The task is to find the share of Ge replaced by Zr at which Si3Ge3N8 (R-3m) has a density of 4.99 g/cm³. A deviation of 0.01 g/cm³ is allowed. Each run is a calculation with PBE, done in GPAW. The allowed settings are 0, 33.3, 66.7 and 100 %. We cannot run a calculation at any other setting.

We start at 0 %. The result is 5.24 g/cm³.

Since the first run sits at the end of the range and gives a value that is too high, only one direction is open. We try 33.3 %. This gives 5.12 g/cm³.

Draw a straight line through the last two results. It meets the target near 69 %. We run at 66.7 %, the closest setting. The result is 5.03 g/cm³.

The value moved toward the target but did not reach it. So we continue to 100 %. It gives 4.98 g/cm³.

The result lies within the tolerance. We are done after four runs.